The target is a maximum atomic spin moment of 3.78 μB, within 0.20 μB, among 12 crystals of space group Pbcn. We evaluate the candidates singly with PBE+U in VASP.

Previous calculations supply the volume per atom for each candidate, listed here.

| candidate | volume per atom (Å³) |
|---|---|
| EuPtCl4 | 25.9 |
| CoHgF4 | 14.2 |
| GdAgCl4 | 28.2 |
| EuB2O4 | 12.8 |
| MnAgF4 | 14.6 |
| Gd2INCl2 | 28.2 |
| NaCoF4 | 13.0 |
| NbVO4 | 11.3 |
| InNiF4 | 14.4 |
| FeCuF4 | 12.3 |
| Gd2NCl3 | 23.1 |
| Rb2MnO2 | 20.7 |

Among crystals of space group Pbcn, a larger volume per atom mostly goes with a larger maximum atomic spin moment, according to earlier results. The search uses this to pick the next candidate.

The first candidate is EuB2O4, and its maximum atomic spin moment comes out as 6.74 μB. The result exceeds the target. We therefore pick NbVO4, whose volume per atom is smaller at 11.3 Å³, and obtain 1.83 μB. A linear estimate from the last two results suggests a volume per atom of about 11.9 Å³. Among those left, FeCuF4 is closest with 12.3 Å³. Its result is 3.81 μB. The search therefore ends with this crystal after three runs.